### Screening bismuth-doped crystals for a target change in volume per atom

Among 13 bismuth-doped crystals, the one with a change in volume per atom of 3.52 %, within 0.20 %, was sought by calculating one candidate after another with PET-OMat-S in UPET 0.3.1. For each candidate, the distance to the site's neighbours is already known from previous calculations and is shown below.

```
candidate      crystal structure                      defect  mean distance to neighbours (Å)
ScInTe2                      R3m  Bi-doped, cell of 28 atoms                           3.0607
CoS                    NiAs type  Bi-doped, cell of 36 atoms                           2.6962
CdSnAs2                    P-4m2  Bi-doped, cell of 32 atoms                           2.9188
MgZnSn2O6                     R3  Bi-doped, cell of 40 atoms                           2.2548
SnPbSeS                     Pmm2  Bi-doped, cell of 32 atoms                           3.1410
Ca3GeO                      Imma  Bi-doped, cell of 30 atoms                           3.4446
Si5GeSn2                     R3m  Bi-doped, cell of 32 atoms                           2.7327
Ag2HgSnTe2Se2               Fmm2  Bi-doped, cell of 32 atoms                           2.9263
FeAl2O4                   spinel  Bi-doped, cell of 28 atoms                           2.1959
SiSn3O8                     Cmmm  Bi-doped, cell of 24 atoms                           2.2094
CdSe                    wurtzite  Bi-doped, cell of 36 atoms                           2.8236
In2Si2O7                    C2/m  Bi-doped, cell of 33 atoms                           2.3795
Ni8Si3Ge5                     Pm  Bi-doped, cell of 32 atoms                           2.6054
```

Earlier results for bismuth-doped crystals show that those with a larger distance to the site's neighbours mostly have a smaller change in volume per atom, and this guided the choice of candidates.

Starting with Bi-doped Ag2HgSnTe2Se2, the calculation yields 0.97 %.

To raise the value, the search moves to a smaller distance to the site's neighbours and takes Bi-doped In2Si2O7 (2.3795 Å), which gives 1.95 %.

Being too low, the result leads to Bi-doped FeAl2O4, a candidate with a smaller distance to the site's neighbours of 2.1959 Å. Its calculation gives 5.09 %.

From a straight line through the last two results, the target should lie at a distance to the site's neighbours of about 2.2877 Å. Among the remaining crystals, Bi-doped MgZnSn2O6, at 2.2548 Å, is closest and gives 1.69 %.

Since the result lies below the target, the next candidate has a smaller distance to the site's neighbours. It is Bi-doped SiSn3O8, at 2.2094 Å, and it gives 3.49 %.

That matches 3.52 % within the tolerance, so this crystal is the one being looked for.